A screen of crystals that contain vanadium for a given formation energy

Target: a formation energy of -0.4564 eV/atom ± 0.0700 eV/atom, sought among 13 crystals that contain vanadium. Each candidate is a separate TM calculation in VASP. The table below lists the mean nearest-neighbour distance of each candidate, taken from earlier calculations.

<table>
<tr><th>candidate</th><th>mean nearest-neighbour distance (Å)</th></tr>
<tr><td>V2W (I4/mmm)</td><td>2.626</td></tr>
<tr><td>TaV2N3 (R32)</td><td>2.105</td></tr>
<tr><td>VMoB2 (Amm2)</td><td>2.044</td></tr>
<tr><td>Ti7VC4 (R3m)</td><td>2.063</td></tr>
<tr><td>VZnO3 (Cmcm)</td><td>1.831</td></tr>
<tr><td>V2In (I4/mmm)</td><td>2.628</td></tr>
<tr><td>Ta3VC4 (Pm-3m)</td><td>2.197</td></tr>
<tr><td>NbVN2 (Pmm2)</td><td>2.131</td></tr>
<tr><td>VAu (P4/nmm)</td><td>2.662</td></tr>
<tr><td>VCrB2 (Amm2)</td><td>1.978</td></tr>
<tr><td>V3WSi2 (Fmm2)</td><td>2.460</td></tr>
<tr><td>VPt (Pmma)</td><td>2.664</td></tr>
<tr><td>VPb2O4 (I4/mmm)</td><td>2.120</td></tr>
</table>

Among crystals that contain vanadium, a larger mean nearest-neighbour distance has mostly gone with a higher formation energy in earlier results. The search used this as a guide.

First candidate: VPb2O4, -1.7357 eV/atom. As the result falls short of the target, the next candidate has a larger mean nearest-neighbour distance. VAu (2.662 Å) yields -0.0092 eV/atom. On a linear estimate the target corresponds to a mean nearest-neighbour distance of about 2.522 Å. Among those left, V3WSi2 lies closest with 2.460 Å. Its result is -0.4947 eV/atom. The result lies within the tolerance, which makes this the crystal being looked for.